The aim here is to find the biaxial strain in the (0001) plane at which the mean nearest-neighbour distance of Ba2TaBiO6 (R-3) reaches 2.163 Å, to within 0.002 Å. This was done with calculations using LDA in SIESTA 5.4.2. Because the available runs cover just -1, 0, +1 and +2 %, the question can only be answered to the resolution of these settings.

A first run was made at 0 %, and the result is 2.150 Å. It is known that stretching a crystal usually moves its atoms apart. As the result up to this point was too low, this pointed towards +1 %, which gave 2.159 Å. This is closer but still short of the target, so I moved further in the same direction to +2 %, which gives 2.170 Å. No setting gave a result within the tolerance. The target of 2.163 Å lies between the results for +1 % and +2 %, which are neighbouring settings, but neither is close enough. The nearer of the two is +1 %, with 2.159 Å, and a straight line between the two results reaches the target at about +1.4 %.

The runs are set out below in the order they were done.

\begin{tabular}{lr}
\hline
strain (\%) & mean nearest-neighbour distance (Å) \\
\hline
0 & 2.150 \\
1 & 2.159 \\
2 & 2.170 \\
\hline
\end{tabular}